At which thickness of a film with (11-20) faces does the electron affinity of LaYO3 (P3m1) reach 1.43 eV, within 0.01 eV? Calculations with BLYP in Quantum ESPRESSO answer this. We use crystal structures that PBE relaxed beforehand. Only the settings 3.8, 5.7, 7.6 and 9.5 Å are available for a run, and the search stays within them.

A first run at 5.7 Å returns 1.26 eV. This is too low, and a single run does not show which way to go. A second run at 7.6 Å gives 1.21 eV.

We reverse direction, because the last step increased the distance to the target. At 3.8 Å we get 1.42 eV. This meets the target of 1.43 eV within the tolerance, after three runs in total.

The following table collects all the runs from this section in the order of calculation.

```
thickness (Å)  electron affinity (eV)
5.7                              1.26
7.6                              1.21
3.8                              1.42
```